**Screening of crystals that contain zinc for a target formation energy**

Among 9 crystals that contain zinc, one with a formation energy of -0.910 eV/atom, within 0.050 eV/atom, is to be found. Candidates are calculated one at a time with PBEsol in SIESTA.

The mean atomic mass of each candidate is already known and is listed below.

```
candidate          mean atomic mass (u)
Zn2CdHg2S5 (Imm2)                 80.47
MgZnSeS (R3m)                     50.18
ZnCdW2O8 (P2)                     56.12
Zn3Au3As2 (Pmm2)                 117.11
MgZnCdPbTe4 (Cm)                 114.96
Zn2CuO3 (P6_3mc)                  40.38
ZnCuS2 (P3m1)                     48.26
Mn2ZnAu (P4/mmm)                  93.06
TaZn2SbAs4 (Pmm2)                 91.64
```

The choice was guided by earlier results for crystals that contain zinc: where the mean atomic mass is higher, the formation energy is mostly higher as well.

TaZn2SbAs4 is calculated first. Its formation energy comes out as 0.141 eV/atom.

To bring the result down, MgZnSeS is calculated next, with a lower mean atomic mass of 50.18 u. It gives -0.935 eV/atom.

The target of -0.910 eV/atom is met by this crystal. The search is complete after two runs.